The aim is to establish the biaxial strain in the (010) plane for which the minimum direct gap of Y2SiGeO7 (Cm) lies within 0.01 eV of 6.09 eV. To this end, runs at several settings were made with HSE06@PBE in GPAW. All structures used here were first relaxed with PBE. The available settings are restricted to -1.5, -0.75, 0, +0.75 and +1.5 %, and no intermediate values can be computed.

The search begins at 0 %, where the value obtained is 6.17 eV.

The result lies above the target. To establish which way to move, a second run is made at +0.75 %, yielding 6.13 eV.

On a linear estimate from the preceding two runs, the target should be met near +1.50 %. The next run is at +1.5 %, the nearest setting available, and gives 6.09 eV.

The run at +1.5 %, giving 6.09 eV, satisfies the target of 6.09 eV. In all, three runs were made.